I want to find, among 11 crystals of space group Pm, one with a mean nearest-neighbour distance of 2.31 Å within 0.02 Å. Each candidate is calculated separately with LDA in SIESTA 5.4.2.

The table lists the mean atomic mass, which I already have for all candidates.

```
candidate    mean atomic mass (u)
K8SiSn3O12                   37.0
Ni2PdIrSi4                   66.0
TaNbO5                       50.6
Ga4In4Se5S3                  76.8
HfV3Si4                      55.5
Sc2ZnSnN4                    41.3
NiPdIr2Ge4                  105.0
CoPd3Si3Ge                   66.9
Mo4Te2Se3S3                  81.0
CoPtSi2                      77.5
TaV2BiO10                    46.6
```

Earlier results for crystals of space group Pm show that those with a higher mean atomic mass mostly have a larger mean nearest-neighbour distance. I use this to choose the next candidate. I begin with Sc2ZnSnN4 and get a mean nearest-neighbour distance of 2.04 Å. Too low. I move to a higher mean atomic mass and choose Ni2PdIrSi4 (66.0 u), which gives 2.30 Å. With this I have found the crystal for the target of 2.31 Å after two runs.